The question here is at which biaxial strain in its plane the film height of Sb2TeSe2 (single layer) reaches 7.235 Å, within 0.030 Å. Calculations with SevenNet-0 in SevenNet 0.13.0 are used to answer it. Calculations are available only at the following settings: -3, -1.5, 0, +1.5 and +3 %.

At 0 %, the first run gives 7.103 Å.

Since the result is too low and one point says nothing about the trend, we add a run at −3 %. It gives 7.383 Å.

From a linear estimate based on the last two runs, the target should be reached near −1.4 %. The closest setting we can use is −1.5 %, and it yields 7.244 Å.

Since this agrees with 7.235 Å within the tolerance, the search is complete after three runs.